This study searches for the strain along [11-20] under uniaxial stress that brings the mean nearest-neighbour distance of AlGa5As2P4 (P3m1) to 2.3558 Å, to within 0.0007 Å, using PBEsol calculations in GPAW 26.7.0. Runs can be performed at -1.6, -0.8, 0, +0.8 and +1.6 %, and at no settings in between.

A first calculation at 0 % returns 2.3575 Å.

At this point the result is too high. It is known that stretching a crystal usually moves its atoms apart. This points the search toward −1.6 %, where the value is 2.3504 Å.

The target falls between the values obtained at −1.6 % and 0 %. A run at −0.8 %, which lies between them, gives 2.3539 Å.

Both neighbouring settings, −0.8 % and 0 %, miss the tolerance, although the target of 2.3558 Å lies between their results. The search therefore reports 0 % as the closest, with 2.3575 Å. Interpolating linearly between the two results gives an estimate of about −0.38 %.

The table below lists all runs described above, in the order in which they were made.

| strain (%) | mean nearest-neighbour distance (Å) |
|---|---|
| 0 | 2.3575 |
| −1.6 | 2.3504 |
| −0.8 | 2.3539 |